In this exercise we ask at which biaxial strain in the (0001) plane the density of Bi2TeSeS (R3m) reaches 7.543 g/cm³, within 0.004 g/cm³. We answer it with SevenNet-l3i5+D3(BJ) calculations in SevenNet. For this exercise, a calculation can be done at -1, -0.5, 0, +0.5 and +1 %, but not in between or beyond these values.

As a starting point we take 0 %, which gives 7.580 g/cm³.

The current value is too high, and stretching a crystal usually lowers its density. Both together point to +1 % as the next setting. Running it gives 7.541 g/cm³. We are within the tolerance now, and the search stops.